### Search over biaxial strain in the (010) plane for a given mean nearest-neighbour distance in InAlSb2 (Cm)

At which biaxial strain in the (010) plane does the mean nearest-neighbour distance of InAlSb2 (Cm) reach 2.6869 Å, within 0.0020 Å? This is answered with PET-MAD-S 1.6 calculations in UPET. Calculations can be carried out only at the following settings: -1.5, -0.75, 0, +0.75 and +1.5 %.

At +1.5 %, the first run gives 2.7252 Å.

It is known that stretching a crystal usually moves its atoms apart. With the current value too high, the search moves to 0 %, and the run returns 2.7080 Å.

A straight line through the last two runs reaches the target at about -1.84 %. The nearest available setting is -1.5 %, which gives 2.6870 Å.

This is within the tolerance of the target, and the search ends.